**Identifying a crystal of specified maximum gap near the Fermi level among point defects in crystals that contain zinc**

Which of 10 point defects in crystals that contain zinc has a maximum gap near the Fermi level of 0.96 eV, to within 0.05 eV? To answer this, candidates are calculated one after another with r2SCAN+D4 in the unnamed code. Earlier calculations provide the distance to the site's neighbours for every candidate, as given in the following table.

| candidate | crystal structure | defect | mean distance to neighbours (Å) |
|---|---|---|---|
| Zn3AlInO6 | R3m | Ga-doped, cell of 44 atoms | 1.8834 |
| ZnSe2O5 | Pbcn | N-doped, cell of 32 atoms | 1.8333 |
| Zn3N2 | Ia-3 | C-doped, cell of 40 atoms | 2.0689 |
| ZnCu2SiSe4 | Pmn2_1 | 12.5% Cd | 2.6256 |
| ZnBeTe2 | I-42d | Ga-doped, cell of 32 atoms | 2.7523 |
| CaZn3O4 | R3m | 6.25% F | 2.1733 |
| MgZnCd2S4 | Pm | 25% Cl | 2.6822 |
| Sr2ZnCu2S2O2 | I4/mmm | 25% Cl | 2.8953 |
| Zn7TeSe2S4 | R3m | In-doped, cell of 42 atoms | 2.6978 |
| Zn3Cd2Se4S | R3m | In-doped, cell of 40 atoms | 2.6014 |

For point defects in crystals that contain zinc, earlier results indicate that the maximum gap near the Fermi level is mostly smaller where the distance to the site's neighbours is larger. This trend is used to choose the next candidate.

The first candidate is In-doped Zn7TeSe2S4, with a calculated maximum gap near the Fermi level of 0.47 eV. The value is below the target. A smaller distance to the site's neighbours is therefore sought, and ZnCu2SiSe4 with 12.5% Cd (2.6256 Å) is calculated next, giving 0.95 eV. Accordingly, this is the crystal sought, and the search is concluded.